# BN (wurtzite): setting the electron affinity by adjusting the thickness of a film with (10-10) faces

The aim was an electron affinity of 2.485 eV for BN (wurtzite), within 0.004 eV, by adjusting the thickness of a film with (10-10) faces. All runs were revTPSS calculations in VASP. I should mention that the crystal structures were relaxed beforehand with PBE, not with the method used here. The set-up only allows runs at 4.4, 6.6, 8.9 and 11.1 Å, so I can't check any intermediate values.

To begin with I did a run at 8.9 Å and got 2.475 eV. This falls short of the target. With only one point it is unclear in which direction to move, so the next run was at 4.4 Å, which gave 0.986 eV. The value moved away from the target, so I went back the other way to 11.1 Å and got 2.484 eV. That falls within the tolerance, so no further runs were needed.